The search covers 16 crystals that contain carbon, looking for a minimum direct gap of 2.357 eV within 0.200 eV, and each candidate is calculated individually with r2SCAN in the unnamed code. From earlier calculations, the mean nearest-neighbour distance of each candidate is already known:

| candidate | structure | mean nearest-neighbour distance (Å) |
|---|---|---|
| Mg2C3 | Pnnm | 1.671 |
| CuBC4N4 | P-43m | 1.273 |
| SnC7 | P-43m | 1.714 |
| K2CO3 | P2_1/c | 1.769 |
| Ca3HfAs2C | P-6m2 | 2.622 |
| Si4GeC5 | R3m | 1.894 |
| GeP2H5CI3 | Amm2 | 1.784 |
| Si4PbC5 | R3m | 1.904 |
| Si4PbC5 | I-4m2 | 1.933 |
| Li4ZrCO6 | C2 | 1.688 |
| Si11C | R3 | 2.163 |
| Si7SnC8 | R3m | 1.893 |
| Si4SnC5 | R3m | 1.899 |
| YGaCO | P6_3mc | 2.056 |
| ThAl4C4 | I4/m | 2.065 |
| ThCN | C2/m | 1.992 |

For crystals that contain carbon, earlier results show that the minimum direct gap is mostly smaller where the mean nearest-neighbour distance is larger, so the search follows that trend.

The search begins with K2CO3, for which the minimum direct gap is 4.574 eV. That is too high, so the next candidate should have a mean nearest-neighbour distance that is larger: Si11C, with 2.163 Å. It gives 0.908 eV. Following a linear estimate based on the last two results, a mean nearest-neighbour distance near 2.007 Å should hit the target. Among the candidates left, ThCN (1.992 Å) is nearest and gives 2.178 eV. This is the one we were after, which ends the search after three runs.